**Finding the biaxial strain in the (001) plane at which NaCrO2 (C2/m) reaches a target mean nearest-neighbour distance**

We want the biaxial strain in the (001) plane at which NaCrO2 (C2/m) has a mean nearest-neighbour distance of 2.094 Å. A tolerance of 0.002 Å is allowed. The runs use PBEsol in VASP. The setting is limited to a fixed set. It can take -3, -1.5, 0, +1.5 and +3 %, and nothing in between.

Starting at 0 % gives 2.084 Å.

The value so far is too low. Since stretching a crystal usually moves its atoms apart, the next setting is +1.5 %. It gives 2.094 Å. Close enough. The search stops after two runs.